**Search among crystals that contain germanium for a target formation energy**

A crystal with a formation energy of −0.429 eV/atom, to within 0.100 eV/atom, is to be found among 10 crystals that contain germanium. Each candidate is calculated in turn with r2SCAN in the unnamed plane-wave code.

The volume per atom of each candidate, known from earlier calculations, is listed in the following table.

```
candidate            volume per atom (Å³)
Si6Ge5Sn (P31m)                      22.2
CuGeAsS (R3m)                        20.0
NbAlSiGeO8 (I-4m2)                   10.1
NiPd2IrGe2 (P2_1/m)                  14.6
GePb4C3 (P-43m)                      21.8
GeC (zinc blende)                    11.9
Si2Ge3Sn3 (Fmm2)                     26.4
ZrSi3Ge2C2 (P3m1)                    15.2
V2GeC (R3m)                          11.7
Mg2SiGeSn2O10 (Cm)                   11.5
```

Earlier results for crystals that contain germanium show that those with a larger volume per atom mostly have a higher formation energy. This was used to guide the choice of candidates.

GePb4C3 is calculated first. A formation energy of 1.226 eV/atom is obtained.

The last value lies above the target. Moving to a smaller volume per atom, NiPd2IrGe2 (14.6 Å³) is calculated, and −0.372 eV/atom is obtained.

The target of −0.429 eV/atom is matched within the tolerance by this crystal, and the search was closed after two runs.